### Searching crystals of the NiAs type for a wanted Young's modulus

Among 9 crystals of the NiAs type, we look for a Young's modulus of 274.4 GPa. Anything within 9.0 GPa will do. The Young's modulus comes from PBE calculations in GPAW, done for one candidate after another.

The table below lists the mean nearest-neighbour distance for each candidate. These values come from earlier calculations.

\begin{tabular}{lr}
\hline
candidate & mean nearest-neighbour distance (Å) \\
\hline
PdSi & 2.518 \\
FeSe & 2.533 \\
TiAs & 2.611 \\
InTe & 3.150 \\
MgTe & 2.985 \\
NbAs & 2.637 \\
InN & 2.374 \\
SiC & 2.044 \\
GeTe & 3.020 \\
\hline
\end{tabular}

We can use a trend seen in crystals of the NiAs type. Those with a larger mean nearest-neighbour distance mostly have a lower Young's modulus.

The first candidate is SiC. Its Young's modulus comes out at 386.0 GPa. Above the target, so the next candidate should have a larger mean nearest-neighbour distance. PdSi, at 2.518 Å, gives 78.9 GPa. Since the value is too low, a crystal with a smaller mean nearest-neighbour distance is chosen next. This is InN, with 2.374 Å, and it gives 90.8 GPa. The search is over, and it found no match. Keep in mind what the rule told us. The wanted mean nearest-neighbour distance lies between 2.044 Å and 2.374 Å. Every untried candidate falls outside this range. For reference, SiC gave the closest result, 386.0 GPa.